Matching a target band gap within crystals of space group Cm

Which of 10 crystals of space group Cm has a band gap of 0.705 eV, within 0.030 eV? I calculate the band gap with PBE+D3(BJ) in CP2K, one candidate at a time. The crystal structures used here had been relaxed beforehand with r2SCAN.

The mean atomic mass of all candidates is known beforehand. It is given in the following table.

| candidate | mean atomic mass (u) |
|---|---|
| AlGa2In3As2P4 | 65.39 |
| GaIn2AsP2 | 72.71 |
| MgCd2HgTe4 | 120.01 |
| AlGaInSb3 | 96.13 |
| MgCd2HgSe4 | 95.70 |
| Al3Ga2InAs2P4 | 50.75 |
| AlGaInAsP2 | 58.07 |
| Ga3In4AsP6 | 66.37 |
| GaIn2SbAs2 | 95.16 |
| MgCd2HgS4 | 72.24 |

For crystals of space group Cm, earlier results link a higher mean atomic mass to a lower value of band gap in most cases. I pick candidates with this in mind. The search begins with GaIn2SbAs2. Its band gap is 0.000 eV. That is too low, so I take a crystal with a lower mean atomic mass next: AlGaInAsP2, whose mean atomic mass is 58.07 u. It gives 0.981 eV. Linear estimate from the last two runs: a mean atomic mass of about 68.51 u. Of those left, Ga3In4AsP6 (66.37 u) is nearest and gives 0.722 eV. That matches the target of 0.705 eV within the tolerance, and I stop after three runs.